Which of 9 crystals of space group I4/mmm reaches an effective hole mass of 1.4 mₑ, within 0.1 mₑ? We answer this with PBE in CP2K, calculating one candidate at a time.

From earlier calculations, the minimum direct gap of every candidate is known:

| candidate | minimum direct gap (eV) |
|---|---|
| SrLi2Nb2O7 | 2.0 |
| Sc2SeO2 | 2.0 |
| Sr2SnO4 | 2.6 |
| YSc2GaN4 | 0.5 |
| Sr3Zr2O7 | 3.4 |
| Sc2SO2 | 2.3 |
| MgPb2SeS2 | 1.2 |
| Li2PdH4 | 2.0 |
| Ba4CaO5 | 2.2 |

Earlier results for crystals of space group I4/mmm show that those with a larger minimum direct gap mostly have a larger effective hole mass. This guides the choice among the candidates.

First, we calculate Li2PdH4 and obtain 1.2 mₑ. That is too low, so the next candidate has a larger minimum direct gap: Sc2SO2, at 2.3 eV. It gives 0.6 mₑ. Against the rule of thumb, Sc2SO2 lands further from the target. The minimum direct gap alone does not decide the outcome. Since the value is too low, we move to a larger minimum direct gap and calculate Sr3Zr2O7 (3.4 eV), which yields 1.4 mₑ. This crystal reaches the target of 1.4 mₑ within the tolerance, and the search stops.